Which of 17 crystals of space group C2/m has a mean nearest-neighbour distance of 2.5061 Å, within 0.0300 Å? The mean nearest-neighbour distance is calculated with PET-OMat-S in UPET 0.3.1 for one candidate at a time. Each candidate's mean atomic mass is known beforehand and appears in the table below.

| candidate | mean atomic mass (u) |
|---|---|
| Sr2NiTeO6 | 45.75 |
| TaNb3C4 | 63.46 |
| ZrHf6N7 | 90.02 |
| WAs2 | 111.23 |
| Sc5InN6 | 35.30 |
| Pd3Pt2 | 141.88 |
| AlCu | 45.26 |
| KTlO | 86.49 |
| Al3Ni | 34.91 |
| Y2Sc3AlN6 | 35.31 |
| Hf2TiVO8 | 48.65 |
| Cu2Pd5 | 94.17 |
| FeReB8 | 32.85 |
| TaInN2O | 67.96 |
| Ta2Nb3P5 | 79.55 |
| GeSn | 95.67 |
| MnPtS2 | 78.53 |

Since earlier results for crystals of space group C2/m show a higher mean atomic mass mostly going with a larger mean nearest-neighbour distance, the candidates are chosen accordingly.

Calculated first, MnPtS2 gives 2.3853 Å.

That is too low, so a crystal with a higher mean atomic mass comes next: Cu2Pd5, whose mean atomic mass is 94.17 u. It gives 2.6677 Å.

By a linear estimate from the last two results, the target corresponds to a mean atomic mass of about 85.22 u. The closest remaining candidate, KTlO at 86.49 u, gives 2.4862 Å.

The crystal thus meets the target within the tolerance, and the search ended.